At which biaxial strain in the (001) plane does the mean nearest-neighbour distance of NaBr (rock salt) equal 2.88 Å, within 0.01 Å? PBE+D3(BJ) calculations in CP2K are used to answer this. Runs are available at -3.6, -2.4, -1.2 and 0 % and at no intermediate or further settings.

The first run, at -3.6 %, gives 2.84 Å. So far the result is too low. From physics, stretching a crystal usually moves its atoms apart. Accordingly, -1.2 % was run next, and it gave 2.91 Å. A straight line through the last two runs reaches the target at about -2.2 %. The nearest available setting is -2.4 %, which gives 2.88 Å. The result is within the tolerance, which ends the search. In total, three runs were needed.